## Searching over strain along [100] under uniaxial stress for a target density in Ba3Ti2TaO9 (P4/mmm)

Our question: at what strain along [100] under uniaxial stress does the density of Ba3Ti2TaO9 (P4/mmm) reach 6.93 g/cm³, within 0.01 g/cm³? We answer it with PBE calculations in VASP. Runs are possible at -4.5, -3, -1.5 and 0 %, and at no other setting.

We start at 0 %. The result is 6.80 g/cm³.

Physics tells us that stretching a crystal usually lowers its density. The value is too low, so we step to -3 %. The result is 6.89 g/cm³.

Draw a straight line through the last two runs. It reaches the target at about -4.3 %. The nearest available setting is -4.5 %. It gives 6.93 g/cm³.

This is within the tolerance, and the search ends. In total we made three runs.

For reference, the next table repeats each run from the text above, in the sequence in which the runs were carried out.

```
strain (%)  density (g/cm³)
0                      6.80
-3                     6.89
-4.5                   6.93
```